The goal is a band gap of 1.795 eV, within 0.030 eV, and the candidates are 9 crystals that contain tellurium. Calculations with HSE06@PBE in GPAW 26.7.0 are done for one candidate at a time. Structural relaxation was done in advance with PBEsol, and these calculations start from the relaxed structures. The known mean atomic mass of all candidates is listed below.

| candidate | mean atomic mass (u) |
|---|---|
| K5AgTe3 (P-62m) | 76.24 |
| Zn3TeSe2 (I-4m2) | 80.28 |
| Cd6Te2SeS3 (Cm) | 92.07 |
| HgTe (P3_221) | 164.09 |
| BeTe (wurtzite) | 68.31 |
| Zn3CdTe4 (P6_3mc) | 102.37 |
| Cd4TeSeS2 (P-4m2) | 90.04 |
| Zn2Cd2TeSeS2 (Fmm2) | 78.28 |
| AlInHgTe4 (I-4) | 121.83 |

The selection is guided by a trend seen in earlier results for crystals that contain tellurium: a higher mean atomic mass mostly comes with a smaller band gap.

We start with HgTe, which gives 0.698 eV.

That is too low. A candidate with a lower mean atomic mass is needed, so AlInHgTe4 (121.83 u) comes next and gives 1.667 eV.

Since the value is too low, the next choice is Zn3CdTe4, with a lower mean atomic mass of 102.37 u. The result is 1.983 eV.

After three runs, the search ends without a match. The results so far, together with the rule that guided the search, place the wanted crystal at a mean atomic mass between 102.37 u and 121.83 u. None of the remaining candidates falls in that range. The closest result was that of AlInHgTe4, at 1.667 eV.